Calculations with PBE in GPAW are made, one candidate after another, to find which of 13 crystals of space group Cc reaches a band gap of 2.967 eV within 0.090 eV.

Known in advance for all candidates is the mean atomic mass, as listed here:

| candidate | mean atomic mass (u) |
|---|---|
| Mg2VAlO6 | 22 |
| Al2GaP3 | 36 |
| AlGa2Sb3 | 89 |
| Na3WN3 | 42 |
| ZrSi2N4 | 29 |
| FeNi3B3 | 38 |
| SnCO4 | 32 |
| Zn3BeTe4 | 89 |
| SiGeCSO | 32 |
| LiPSe2 | 49 |
| In2SbAs | 107 |
| GaSbSe3 | 86 |
| AlAgSeS | 61 |

Within crystals of space group Cc, earlier calculations show that a smaller band gap mostly accompanies a higher mean atomic mass. Candidates are chosen with this in mind.

The first candidate is Al2GaP3, for which the band gap comes out as 1.681 eV. Since the value is too low, Mg2VAlO6 is calculated next, its mean atomic mass (22 u) being lower. The result is 3.006 eV. This value agrees with the target of 2.967 eV within the tolerance, so this crystal is the one sought.